## Target bulk modulus among crystals that contain tellurium

Target: a bulk modulus of 48.8 GPa ± 0.9 GPa, sought among 8 crystals that contain tellurium. Each candidate is a separate MACE-MPA-0 calculation in MACE 0.3.16.

The table below lists the volume per atom of each candidate, taken from earlier calculations.

```
candidate     structure  volume per atom (Å³)
Hg4Te2SeS           R3m                33.074
Zn4TeSeS2          P3m1                23.258
Mg5TeSeS3          Imm2                26.176
Zr2HfSnTe8         P2/m                35.026
In2TeS             R-3m                27.149
AlCu2AgTe4        I-42m                28.568
ZrHf3Te2S2O4         P1                16.776
Cd4TeSe2S          Pmmm                24.265
```

For crystals that contain tellurium, earlier results link a larger volume per atom to a lower bulk modulus in most cases, so candidates were chosen with this in mind.

The search begins with In2TeS, whose bulk modulus comes out at 33.0 GPa.

With the result too low, the next choice is Cd4TeSe2S, which has a smaller volume per atom (24.265 Å³). The calculation gives 51.9 GPa.

Draw a straight line through the last two results. It reaches the target near a volume per atom of 24.738 Å³. The closest remaining candidate is Mg5TeSeS3 (26.176 Å³), and it gives 48.5 GPa.

Mg5TeSeS3 meets the target with 48.5 GPa, after three runs.